# Searching crystals that contain carbon for a chosen density

Here we have 13 crystals that contain carbon. We want one whose density is 6.96 g/cm³, give or take 0.30 g/cm³. The runs use PBEsol in VASP 6.6.1, one candidate at a time.

The table gives the known mean atomic mass of each candidate.

| candidate | structure | mean atomic mass (u) |
|---|---|---|
| NbWC | P4/nmm | 96.25 |
| Ge2B12C | Cm | 19.13 |
| Zr2TaWC4 | C2/m | 74.41 |
| Si4Ge5C | R3m | 48.75 |
| HfTiC2 | Pmmn | 62.59 |
| HfTiCN | R-3m | 63.09 |
| SrHg2CO | P3m1 | 103.36 |
| Ta4GeSnC4 | Imm2 | 96.32 |
| Zr2CN | P-6m2 | 52.12 |
| Si3CO8 | Fmm2 | 18.69 |
| Si4Sn3C | Pm | 60.06 |
| GePb6C5 | R3 | 114.66 |
| Si4Ge3C | Cm | 42.78 |

The mean atomic mass helps us here. In earlier results for crystals that contain carbon, crystals with a higher mean atomic mass mostly also had a higher density. First we calculate Ge2B12C. Its density is 3.38 g/cm³. The result is too low. A crystal with a higher mean atomic mass should help. We choose Zr2CN, at 52.12 u, and get 7.04 g/cm³. This is the crystal we want. It took two runs to find it.